# Selection from crystals of space group P-6m2 by volume per atom

The aim was to find which of 13 crystals of space group P-6m2 had a volume per atom of 13.95 Å³, within 0.40 Å³. The volume per atom was calculated for one candidate at a time with PBE in the unnamed plane-wave code.

The table below lists the known mean atomic mass of each candidate.

| candidate | mean atomic mass (u) |
|---|---|
| MoH6 | 14.6 |
| Zn5O | 57.1 |
| Ga3I2 | 92.6 |
| Li2P | 15.0 |
| C | 12.0 |
| RuMo3 | 97.2 |
| Mo3As | 90.7 |
| TiO2 | 26.6 |
| Ti2W | 93.2 |
| GaGeO4 | 34.4 |
| Hf7S | 160.2 |
| Ti2TeS | 63.8 |
| Zn3BH3 | 30.0 |

For crystals of space group P-6m2, a higher mean atomic mass had mostly gone with a larger volume per atom in earlier results, and this was used to decide which candidate to try.

The search began with MoH6, which gave 11.54 Å³. Being too low, the result pointed to a higher mean atomic mass. Zn3BH3 (30.0 u) was calculated next and gave 11.12 Å³. Against the rule of thumb, Zn3BH3 took the result further from the target. The mean atomic mass was clearly not the only factor, and the search continued. Being too low, the result pointed to a higher mean atomic mass. GaGeO4 (34.4 u) was calculated next and gave 12.12 Å³. The result was too low. Next came Zn5O, with a higher mean atomic mass of 57.1 u, which gave 13.85 Å³. This crystal met the target within the tolerance, so the search ended here.